Screening elemental crystals for a chosen Drude plasma energy

This section records a search among 12 elemental crystals for one with a Drude plasma energy of 9.07 eV, within 0.20 eV. Each candidate was calculated in turn with revPBE in SIESTA.

The following table shows, for every candidate, the volume per atom known from earlier calculations.

| candidate | volume per atom (Å³) |
|---|---|
| Ta (bcc) | 18.481 |
| Zn (hcp) | 14.153 |
| Ir (fcc) | 14.642 |
| Li (fcc) | 20.660 |
| Na (bcc) | 38.430 |
| Rh (fcc) | 14.284 |
| Al (fcc) | 16.370 |
| Hf (hcp) | 22.828 |
| W (bcc) | 16.386 |
| Nb (bcc) | 18.369 |
| Mo (bcc) | 15.973 |
| Li (bcc) | 20.800 |

I relied on a trend seen in earlier results for elemental crystals: where the volume per atom is larger, the Drude plasma energy mostly falls. My first calculation was for Rh. The result is 9.70 eV. The result lies above the target, so the next candidate was Al, with a larger volume per atom of 16.370 Å³. Its result is 12.32 eV. The result for Al moved away from the target, against the rule of thumb, so the volume per atom is not all that counts. I continue the search. Since the result is too high, the next candidate has a larger volume per atom. I chose Hf (22.828 Å³), which gives 4.14 eV. A straight line through the last two results puts the target at a volume per atom of about 18.936 Å³. Of the remaining candidates, Ta comes nearest, at 18.481 Å³. It gives 8.62 eV. A straight line through the last two results puts the target at a volume per atom of about 18.044 Å³. Of the remaining candidates, Nb comes closest (18.369 Å³), and it gives 8.95 eV. I stopped at Nb, which gives 8.95 eV and so meets the target.